This record asks which of 10 crystals of space group P-3m1 has a Fermi velocity of 2.92 ×10⁵ m/s, to within 0.09 ×10⁵ m/s. The Fermi velocity is calculated for one candidate at a time with PBE in FLEUR.

The mean atomic mass of each candidate is already known and is listed below.

| candidate | mean atomic mass (u) |
|---|---|
| MnCrBi2 | 131.22 |
| MnCoTe2 | 92.27 |
| MnCrAs2 | 64.19 |
| FeNi2Ir | 91.36 |
| TiWN2 | 64.93 |
| InAuSn2 | 137.30 |
| FeCoNi2 | 58.04 |
| CoNiAs2 | 66.87 |
| MnCrSb2 | 87.61 |
| MnCrP2 | 42.22 |

Earlier results for crystals of space group P-3m1 show that those with a higher mean atomic mass mostly have a higher Fermi velocity, and this guided the choice of candidates. A first calculation for CoNiAs2 returns 4.37 ×10⁵ m/s. With the result too high, the next choice is MnCrP2, which has a lower mean atomic mass (42.22 u). The calculation gives 2.80 ×10⁵ m/s. To bring the value up, a candidate with a higher mean atomic mass is needed. FeCoNi2, whose mean atomic mass is 58.04 u, gives 2.86 ×10⁵ m/s. That matches 2.92 ×10⁵ m/s closely enough, so the search stops after three runs.